Among 12 crystals that contain lanthanum, one with an elastic constant C44 of 49.17 GPa to within 2.00 GPa is sought. Each candidate in turn is calculated with SevenNet-0 in SevenNet. Earlier calculations give the formation energy of each candidate, as listed below.

| candidate | formation energy (eV/atom) |
|---|---|
| KLaZr2O6 (P4/mmm) | −3.168 |
| La2HfPbO6 (R-3) | −2.978 |
| KLaCd2O4 (P4/mmm) | −1.746 |
| LaNi2SiGe (I4mm) | −0.764 |
| LaYO3 (P3m1) | −3.471 |
| La2LuScO6 (P3m1) | −3.439 |
| LaYTi2S6 (Fm-3m) | −1.448 |
| LaAuSi (I4_1md) | −0.847 |
| LaScIn2O6 (R3) | −2.535 |
| La5YO9 (R3) | −3.468 |
| Li3LaBiP (P3m1) | −0.847 |
| La2SnPbO6 (R-3) | −2.409 |

The choice of candidates rests on earlier results for crystals that contain lanthanum: in these, a higher formation energy usually comes with a lower elastic constant C44. The search starts with La2HfPbO6, which gives 31.01 GPa. The value falls short of the target, so the search moves to a lower formation energy, taking La5YO9 (−3.468 eV/atom). Its result is 47.80 GPa. The result agrees with 49.17 GPa within the tolerance, which identifies this crystal as the one sought.